We search 11 crystals of four elements for one with an electronic permittivity of 5.14 to within 0.20, running PBE calculations in Quantum ESPRESSO 7.5 one candidate at a time. From earlier calculations we already know the band gap of each candidate:

\begin{tabular}{lr}
\hline
candidate & band gap (eV) \\
\hline
MgZnSeS (Pmm2) & 1.97 \\
CsRbZrCl6 (F-43m) & 3.65 \\
Cs8BaPbBr12 (R-3) & 3.97 \\
CaMgAsI (Pmm2) & 1.06 \\
CsRbHfCl6 (F-43m) & 4.22 \\
LiLaSO (P4/nmm) & 3.18 \\
K4Ag2SbAs (Amm2) & 1.13 \\
KNaZn2F6 (Fm-3m) & 3.65 \\
BeCdSi2P4 (I-4) & 1.36 \\
LaCuSeO (P4/nmm) & 1.49 \\
CsTlSnF6 (P3m1) & 4.93 \\
\hline
\end{tabular}

Earlier results for crystals of four elements show that those with a larger band gap mostly have a lower electronic permittivity. We use this to guide the choice.

The search begins with K4Ag2SbAs, which gives 7.13. Since the result is above the target, we pick a crystal with a larger band gap, namely MgZnSeS (1.97 eV). It gives 5.39. We need to come down, so we try a larger band gap: LiLaSO at 3.18 eV, which gives 5.13. That meets the target of 5.14, and this crystal is the one we were after.